For In2SeS (P6_3mc), the pressure is sought at which the minimum direct gap equals 0.89 eV to within 0.01 eV. The runs are done with SCAN in VASP. Structures used here come from an earlier relaxation with PBE+D3(BJ). Runs are available only at 0, 1, 2 and 4 GPa.

The search starts at 0 GPa, which gives 0.86 eV. With the extreme setting, the first result was too low. The search therefore continued on the one remaining side with 1 GPa, which gave 0.89 eV. This lies within the tolerance of the target, so the search ends.